Which of the crystals of space group F-43m that contain tin meets a set Fermi velocity

We search 12 crystals of space group F-43m that contain tin for one with a Fermi velocity of 10.31 ×10⁵ m/s, within 0.20 ×10⁵ m/s, computing candidates one by one with WC in SIESTA 5.4.2.

For each candidate, the mean nearest-neighbour distance from earlier calculations is as follows.

| candidate | mean nearest-neighbour distance (Å) |
|---|---|
| CuAgPdSn | 2.75 |
| CoCuAgSn | 2.68 |
| Ni2AuSn | 2.67 |
| Ni2PdSn | 2.62 |
| Ni2CuSn | 2.56 |
| Li2AgSn | 2.82 |
| CuAgPtSn | 2.76 |
| NiAg2Sn | 2.78 |
| Ni2AgSn | 2.66 |
| CuAgAuSn | 2.81 |
| NiCuAgSn | 2.69 |
| CoNi2Sn | 2.53 |

Earlier results for crystals of space group F-43m that contain tin show that those with a larger mean nearest-neighbour distance mostly have a higher Fermi velocity. This guides the choice of candidates.

Starting from NiAg2Sn, the calculated Fermi velocity is 7.56 ×10⁵ m/s.

The value lies below the target. Next is Li2AgSn, whose mean nearest-neighbour distance of 2.82 Å is larger, and it gives 10.27 ×10⁵ m/s.

This crystal is the one sought, so the search ends after two runs.